The question for this entry: at which pressure does the density of Si4Ge2PbC3 (R3m) reach 5.857 g/cm³, within 0.020 g/cm³? We answer it with rev-vdW-DF2 calculations in VASP. The setup allows runs at 0, 2, 4, 6 and 8 GPa and at nothing in between.

Starting point: 0 GPa, which gives 5.428 g/cm³. Our last value was too low, and since pressure raises the density, we know where to look next. The run at 4 GPa gives 5.678 g/cm³. From the last two runs, a straight line predicts the target at roughly 6.9 GPa. The nearest setting on offer is 6 GPa. It yields 5.775 g/cm³. The linear estimate from the two latest results is about 7.7 GPa. At 8 GPa, the nearest available setting, the result is 5.861 g/cm³. This is close enough to the target of 5.857 g/cm³, and the search stops after four runs.